## Finding the pressure that gives FeCo2Ni3 (C2/m) a chosen lattice parameter b

This search looks for the pressure that gives FeCo2Ni3 (C2/m) a lattice parameter b of 3.43 Å, to within 0.01 Å. Each run is an EAM calculation in LAMMPS. Calculations are available only at 0, 5, 10 and 20 GPa.

The search starts at 0 GPa. This gives 3.55 Å. The last result was too high. In general, pressure usually shortens the lattice parameters. This led to 10 GPa as the next setting, with a result of 3.49 Å. By a linear estimate, the target lies at about 20.0 GPa. The run is made at 20 GPa, the nearest possible setting. It yields 3.44 Å. The value is within the tolerance of the target, so the search stopped.